This section determines, by PBE calculations in VASP, the strain along [111] under uniaxial stress that brings the density of Ni2CuSn (Heusler) to 9.30 g/cm³ with a tolerance of 0.01 g/cm³. Runs may be carried out at -2.4, -1.2, 0, +1.2 and +2.4 %, and at no other settings.

Starting at 0 % yields 9.25 g/cm³.

The value so far is too low. Since stretching a crystal usually lowers its density, the next setting lies on the side this indicates, and -1.2 % gives 9.30 g/cm³. The target is reached to within tolerance, and the search ends.